To find out at which pressure the product of resistivity and mean free path of Cu (fcc) equals 6.39 ×10⁻¹⁶ Ω m² within 0.02 ×10⁻¹⁶ Ω m², a series of r2SCAN runs was made in the unnamed plane-wave code. Runs exist for 0, 4, 8, 12 and 16 GPa and for no other settings.

At 0 GPa, the first result is 6.58 ×10⁻¹⁶ Ω m². An extreme setting was tried first. The value there is too high. Only one direction is left open. Setting 8 GPa is run next. It yields 6.39 ×10⁻¹⁶ Ω m². This lands within the tolerance around the target of 6.39 ×10⁻¹⁶ Ω m², so no further runs are needed.